Adjustment of the band gap of KInTe2 (I4/mcm) by variation of the share of K replaced by Na

The question is at which share of K replaced by Na the band gap of KInTe2 (I4/mcm) reaches 1.066 eV, within 0.020 eV. It is answered by r2SCAN calculations in VASP. The runs are restricted to 0, 25, 50, 75 and 100 %.

First, 0 % is tried. This gives 1.358 eV.

Too high a value was returned by the first run, made at an extreme setting. This left settings on a single side, of which 25 % was taken next. It gave 1.252 eV.

The linear estimate from the last two runs is about 69 %. At 75 %, the closest setting available, 1.077 eV is obtained.

This result is accepted, as it falls within the tolerance of the target. The search required three runs.